### Screening crystals that contain potassium for a desired band gap

Which of 11 crystals that contain potassium has a band gap of 1.0 eV, within a tolerance of 0.1 eV? To answer this, the band gap of individual candidates is calculated in turn with LDA in GPAW 26.7.0. The calculations were performed on crystal structures that had first been relaxed with r2SCAN.

Values of the mean atomic mass, available beforehand for every candidate, are collected in the table below.

```
candidate	structure	mean atomic mass (u)
K2SnPbO4	P-6m2	58.5
K2SrC2O6	R-3m	26.0
KBaNbSnO6	F-43m	48.4
KNb4O5F	P4/mmm	46.3
K3P	P6_3/mmc	37.1
KGeAsO	R3m	50.7
K3NaSe2O8	P-3m1	30.4
K2TaBr6	Fm-3m	82.1
K5LiSe3	P-62m	48.8
K2NaRhF6	Fm-3m	31.8
K3InCl6	Fm-3m	44.5
```

Among crystals that contain potassium, a higher mean atomic mass has generally been found to accompany a smaller band gap in earlier results. The selection of candidates is guided accordingly. As the first candidate, K2NaRhF6 is calculated, yielding a band gap of 1.8 eV. The result is above the target, which points to a crystal with a higher mean atomic mass. For K3InCl6, with a mean atomic mass of 44.5 u, the value obtained is 3.4 eV. Against the expected tendency, K3InCl6 takes the value further from the target. Evidently, the mean atomic mass does not determine the outcome on its own. To lower the result, a candidate with a higher mean atomic mass is selected, namely K2SnPbO4 (58.5 u). It yields 1.0 eV. As this value is within the tolerance of the target, the search is concluded, and this crystal is the one sought.